We search 9 sheets that contain arsenic for an ionisation energy of 6.12 eV, allowing a tolerance of 0.05 eV. Each candidate is treated individually with GPAW at the LDA level. The geometries used here were obtained from an earlier relaxation with PBE+D3(BJ).

The band gap of each candidate, known from earlier calculations, is listed below.

```
candidate             form  band gap (eV)
As2Se3            3 layers           0.94
AsPS3             4 layers           1.60
Bi2SbAsTe5Se  single layer           0.48
As2O3         single layer           3.82
GeAsSe            3 layers           1.44
SbAsTe2S      single layer           0.77
Si3As2O9      single layer           5.29
SbAsTe2Se     single layer           0.68
BiAsN2F2          2 layers           2.17
```

As earlier results for sheets that contain arsenic show, candidates whose band gap is larger usually have an ionisation energy that is higher as well. The search is steered by this trend. The search starts with SbAsTe2Se, which gives 5.12 eV. The result being too low, the search proceeds to As2O3, whose band gap of 3.82 eV is larger. It returns 6.12 eV. Its result meets the target of 6.12 eV, so this is the crystal that was looked for.